At what strain along [0001] under uniaxial stress does Mg2ZnO3 (P-3m1) have a minimum direct gap of 2.95 eV, within 0.01 eV? LDA runs in GPAW are used to find out. Structures come from an earlier relaxation with PBE. At 0, +1, +2 and +3 % a run is possible, and at no other setting.

The first run, at +1 %, gives 2.88 eV. The value falls short of the target. To find the direction, a second run is made at +3 %. Result: 2.72 eV. A straight line through the last two runs reaches the target near +0.1 %. The nearest available setting is 0 %, which gives 2.95 eV. That is within the tolerance of the target, so the search ends.